Our task is to find, among 12 crystals that contain oxygen, a crystal whose maximum zone-centre phonon frequency without LO shift equals 738.4 cm⁻¹ within 20.0 cm⁻¹. Calculations with PBEsol in VASP 6.6.1 are carried out for one candidate at a time.

The mean nearest-neighbour distance of each candidate is known from earlier calculations and is listed in the following table.

| candidate | structure | mean nearest-neighbour distance (Å) |
|---|---|---|
| ZrSnO4 | Cmmm | 2.080 |
| Li2O | antifluorite | 1.986 |
| AlGaIn2O6 | R3 | 1.977 |
| CsAlC2O6 | R-3 | 1.524 |
| CsRbO2 | Imm2 | 2.176 |
| Cs2TaNbO6 | Pmm2 | 2.107 |
| HfTiO4 | I-4m2 | 1.978 |
| WMoO6 | Cmm2 | 1.782 |
| Ba2PbO4 | I4/mmm | 2.275 |
| LaMg2TaO6 | R-3 | 2.044 |
| NaTlO2 | R-3m | 2.344 |
| Mg6SO5 | P2/m | 2.127 |

Since earlier results for crystals that contain oxygen show that a larger mean nearest-neighbour distance mostly accompanies a lower maximum zone-centre phonon frequency without LO shift, we let the mean nearest-neighbour distance guide the choice.

The search starts at CsAlC2O6, whose calculated maximum zone-centre phonon frequency without LO shift is 1437.5 cm⁻¹. Since the value is too high, the next candidate should have a larger mean nearest-neighbour distance. We choose ZrSnO4 (2.080 Å), which gives 744.6 cm⁻¹. The result matches the target of 738.4 cm⁻¹ within the tolerance, so this is the crystal we were looking for.